Calculations with r2SCAN, performed in GPAW, were used to establish at which strain along [001] under uniaxial stress the uniaxial stress of CdS (zinc blende) came to 0.6 GPa within a tolerance of 0.1 GPa. The calculations were restricted to -2, -1, +1 and +2 %, and no other settings were available.

The first run, at +1 %, gave 0.3 GPa.

The current value was too low, and because more stretching needs more tensile stress, the search turned to the side this implied. At +2 % the result was 0.6 GPa.

The value was within the tolerance, so the search concluded after two runs.